## Adjusting pressure to reach a chosen change in volume per atom in NbSe2F (Amm2)

The task was to determine at which pressure NbSe2F (Amm2) has a change in volume per atom of -12.6 % to within 0.4 %. I answered it with PBEsol runs in VASP 6.6.1. Only the settings 2, 4, 6 and 8 GPa are open to me for calculations.

At 6 GPa, the first result was -10.7 %. The value is above the target. To find the direction, I tried 4 GPa, which gave -8.1 %. A straight line through the last two runs reaches the target at about 7.5 GPa. The nearest available setting is 8 GPa, which gave -12.9 %. The result lies within the tolerance of the target, so no further runs are needed.